Using PBEsol in VASP 6.6.1, we searched for the strain along [010] under uniaxial stress at which TaNb2P3 (Cm) has a density of 8.28 g/cm³, within 0.01 g/cm³. Only -4.5, -3, -1.5 and 0 % are available as settings for the runs.

The run at 0 % gives 8.20 g/cm³. The current result is too low. Because stretching a crystal usually lowers its density, the search moved to -1.5 %, which gave 8.24 g/cm³. From a straight line through the last two results, the target lies at about -3.0 %. At -3 %, the closest setting, the value is 8.28 g/cm³. The target was 8.28 g/cm³, and this result is within the tolerance. The search ended after three runs.